The aim is to find the pressure at which the minimum direct gap of AlB2N3 (Cm) reaches 3.328 eV, within 0.010 eV. This is determined with rev-vdW-DF2 calculations in Quantum ESPRESSO. Runs are available at 0, 3, 6 and 12 GPa and at no intermediate or further settings.

Starting at 0 GPa, the calculated value is 3.530 eV. The first run used a setting at one end of the available range, and the result was too high. Only settings on one side are therefore left, and 3 GPa was run next. It gave 3.488 eV.

A linear estimate from the last two results gives about 14.4 GPa. The closest setting that can be used is 12 GPa, and it gives 3.335 eV. The result is within the tolerance, which ends the search. In total, three runs were needed.